Our question is which of 15 crystals that contain bismuth has a minimum direct gap equal to 0.53 eV, within a tolerance of 0.06 eV. We answer it by calculating one candidate at a time, with r2SCAN in VASP. These calculations start from crystal structures that had been relaxed with rev-vdW-DF2.

The following table lists the known mean atomic mass of each crystal.

```
candidate    structure  mean atomic mass (u)
GeBi2Te4          R-3m                 143.0
GeBi3SbS7         P3m1                  87.1
GeBiSbTe4          R3m                 130.5
AgBiS2            P3m1                  95.2
ScGeBiTe4          R3m                 119.6
GeBi2Sb2Se7       P3m1                 107.2
InBiS2            P3m1                  97.0
Ba2TaBiO6         Pmm2                  76.1
GeBiSbSe4           Cm                 102.8
GeBi3SbTe7        P3m1                 142.9
GeBi3SbSe7        P3m1                 114.5
Bi2TeSe           P3m1                 156.1
GeBi2Sb2S7        P3m1                  79.9
GeBiSb3Te7        P3m1                 128.3
GeBi2Te4           R3m                 143.0
```

Among crystals that contain bismuth, a higher mean atomic mass has mostly gone together with a smaller minimum direct gap in earlier results. This helps us decide which candidate to try next. The first candidate is GeBi3SbS7, with a calculated minimum direct gap of 0.76 eV. The result lies above the target. We therefore turn to AgBiS2, which has a higher mean atomic mass of 95.2 u, and obtain 1.86 eV. The value for AgBiS2 lies further from the target than before, so the mean atomic mass cannot be the only consideration. We nevertheless continue with the search. We are above the target, so we look for a higher mean atomic mass. The choice falls on GeBi3SbTe7, with 142.9 u, which gives 0.51 eV. This crystal meets the target within the tolerance, which concludes the search.